Calculations with PBE in GPAW are used to find a strain along [100] under uniaxial stress for Ge3C (P-4m2). At that setting, the mean nearest-neighbour distance should equal 2.1941 Å within 0.0007 Å. Calculations are available only at the following settings: -2, -1, 0, +1 and +2 %.

The first setting is 0 %. It gives 2.1914 Å. So far the result is too low. It is known that stretching a crystal usually moves its atoms apart. The search therefore moves to +1 %. The value there is 2.1936 Å. The result is close enough to 2.1941 Å. The search is complete after two runs.